# Crystals that contain strontium with a specified refractive index

The task is to find, among 11 crystals that contain strontium, one with a refractive index within 0.04 of 1.81. Each candidate requires a separate PBEsol calculation in Quantum ESPRESSO 7.5. Earlier calculations give the following values of minimum direct gap for the candidates.

```
candidate	structure	minimum direct gap (eV)
SrO2	I4/mmm	2.8
Sr2H2BrCl	P4mm	3.7
SrCa3F8	Pm-3m	7.0
SrAsH	R3m	1.5
SrBrF	P4/nmm	5.0
SrCuTeF	P4/nmm	1.4
SrHfO3	cubic perovskite	4.1
SrZnNF	P4/nmm	1.4
SrZnF4	P4/mmm	4.2
SrTiO3	Amm2	2.3
SrC2S2N2	C2/c	3.7
```

Among crystals that contain strontium, a larger minimum direct gap has in earlier results mostly gone with a lower refractive index. The choice of candidates follows this rule. The first candidate is SrHfO3, with a refractive index of 2.09. The result exceeds the target. The next candidate has a larger minimum direct gap: SrBrF (5.0 eV), giving 1.82. With 1.82, SrBrF meets the target of 1.81 after two runs.